Which of 8 films that contain tin has a surface energy of 0.31 J/m², within 0.05 J/m²? To find out, we run PBEsol calculations in the unnamed code, one candidate per run. The table below lists the mean nearest-neighbour distance of each candidate, known from earlier calculations.

\begin{tabular}{lrrr}
\hline
candidate & crystal structure & film & mean nearest-neighbour distance (Å) \\
\hline
SrSnO3(001) & Pnma & 11.4 Å & 2.12 \\
Au5Sn(10-10) & R32 & 7.4 Å & 2.74 \\
NiCuAgSn(010) & P2\_1/m & 8.6 Å & 2.59 \\
Nb8Sn(100) & I4/mmm & 9.8 Å & 2.72 \\
Ni3Sn(10-10) & P6\_3/mmc & 9.1 Å & 2.48 \\
SnO2(101) & rutile & 10.7 Å & 2.03 \\
CdSn3Se4(10-10) & R-3m & 4.8 Å & 2.67 \\
SnPb4TeSe4(010) & R3m & 4.3 Å & 2.81 \\
\hline
\end{tabular}

So for films that contain tin, earlier results say the mean nearest-neighbour distance and the surface energy mostly move in opposite directions. A larger mean nearest-neighbour distance tends to mean a lower surface energy, and we pick on that basis.

1. Our first calculation is for Au5Sn(10-10), which comes to 0.98 J/m².
2. The value is too high. A crystal with a larger mean nearest-neighbour distance is taken next, SnPb4TeSe4(010) (2.81 Å), and gives 0.27 J/m².

Here we have it: this crystal is the one we wanted.